# Tuning the minimum direct gap of AlP (zinc blende) by varying the strain along [111] under uniaxial stress

Here it is shown how the strain along [111] under uniaxial stress can be found at which the minimum direct gap of AlP (zinc blende) equals 2.71 eV to within 0.02 eV. Each run is a calculation with PBEsol in VASP. Runs are restricted to a fixed set of settings, namely 0, +1.2, +2.4 and +3.6 %.

The first run is made at 0 %, and a value of 3.15 eV is obtained.

The search was started at an extreme setting, and the result came out too high. Only one direction is left open. With +1.2 %, the next run yields 3.04 eV.

The last step went in the right direction but not far enough. The next run is therefore made further on, at +2.4 %, and gives 2.89 eV.

The next setting is found with a straight line through the last two runs, which meets the target at about +3.8 %. At +3.6 %, the nearest setting available, a value of 2.71 eV is obtained.

The difference from the target, 2.71 eV, is now within the tolerance, so the search can be ended.